The aim here is to find the biaxial strain in the (001) plane at which the in-plane stress of YAlGa2N4 (Pm) comes to 2.83 GPa, within 0.40 GPa. Each step is a PBEsol calculation run in Quantum ESPRESSO. Since calculations could be done at -1.6, -0.8, +0.8 and +1.6 % only, the question must be answered among these values.

A first calculation at +0.8 % yields 2.02 GPa.

With the value too low, the relevant fact is that more stretching needs more tensile stress. Accordingly the next run uses +1.6 %, giving 3.95 GPa.

Neither +0.8 % nor +1.6 % gives a result within the tolerance, although 2.83 GPa lies between their results and the two are adjacent settings. The best we can report is +0.8 %, with 2.02 GPa. A linear estimate places the target near +1.14 %.